Calculations with PET-OMAD-S in UPET are used to find the biaxial strain in the (001) plane at which PbSe (rock salt) has a mean nearest-neighbour distance of 3.0509 Å, to within 0.0007 Å. Calculations are available for 0, +0.75, +1.5 and +2.25 % only.

The first calculation, at +1.5 %, results in 3.0451 Å. With the value too low and only one run available, the direction is unknown. A second run is therefore made at +0.75 %, giving 3.0486 Å. A straight line through the last two runs reaches the target at about +0.26 %. The nearest available setting, 0 %, gives 3.0523 Å. Neither 0 % nor +0.75 %, adjacent among the available settings, gives a result within the tolerance, although the target of 3.0509 Å lies between them. The closest result, 3.0523 Å, is obtained for 0 %. The target would be reached at about +0.28 % on a linear estimate.